This search looks for the strain along [0001] under uniaxial stress that brings the density of WSi2 (P6_222) to 9.72 g/cm³ (tolerance 0.01 g/cm³). Calculations use vdW-DF3-opt1 in Quantum ESPRESSO. The available settings are limited to -1, 0, +1 and +2 %, and the answer must be sought among these.

First run at 0 %: 9.81 g/cm³.

+2 % is the next setting to try, since the current value is too high and stretching a crystal usually lowers its density. It comes out at 9.72 g/cm³.

That is within the tolerance, so the search stops here after two runs.